At which share of Ge replaced by Si does the lattice parameter a of TiNiGe (Pnma) reach 6.1828 Å, within 0.0050 Å? I answered this with SevenNet-l3i5 calculations in SevenNet 0.13.0. Runs are possible at 0, 25, 50, 75 and 100 % and at no other settings.

The first run, at 100 %, gives 6.1491 Å.

The next run uses 75 % and gives 6.1813 Å. I chose it because the first run, made at the extreme setting, gave a result that was too low, so only settings on one side were left. This meets the target of 6.1828 Å within the tolerance, and I stopped after two runs.